### Finding the right strain along [010] under uniaxial stress for the volume per atom of ZrTi2Pb3O9 (Cmm2)

The goal is to find the strain along [010] under uniaxial stress at which the volume per atom of ZrTi2Pb3O9 (Cmm2) comes to 14.732 Å³, give or take 0.030 Å³. The tool for this is MACE-MPA-0, run in MACE. Runs were possible at a fixed set of values, namely 0, +1.2, +2.4 and +3.6 %.

A first run at +1.2 % returns 14.674 Å³. So far the value is too low. To learn which way to move, we also run at 0 %. That gives 14.809 Å³. The target of 14.732 Å³ sits between two neighbouring settings, 0 % and +1.2 %. Both results stay outside the tolerance. So the search ends without a hit. The closest result belongs to +1.2 %: 14.674 Å³. A straight line between the two points meets the target at about +0.7 %.